At which share of C replaced by Ge does the volume per atom of SiC (zinc blende) come to 21.80 Å³, within 0.60 Å³? We answer this with PBE runs in Quantum ESPRESSO. The only settings we can calculate are 0, 25, 50, 75 and 100 %.

Starting point 75 %. Result: 18.44 Å³. The result lies below the target. To find out which way to go, we run at 100 % and get 21.94 Å³. This meets the target of 21.80 Å³, so no further runs are needed.